WSi2 (I4/mmm): adjusting biaxial strain in the (001) plane to reach a given maximum zone-centre phonon frequency without LO shift

At what biaxial strain in the (001) plane does the maximum zone-centre phonon frequency without LO shift of WSi2 (I4/mmm) reach 390.43 cm⁻¹, within 1.00 cm⁻¹? We answer this with MACE-MPA-0 calculations in MACE. Calculations can only be run at the following settings: 0, +1, +2 and +3 %.

A first calculation at 0 % yields 407.29 cm⁻¹.
Starting from an extreme setting gave a value above the target. That leaves only the settings on one side, and +2 % comes next, at 390.90 cm⁻¹.
That falls within the tolerance, which ends the search after two runs.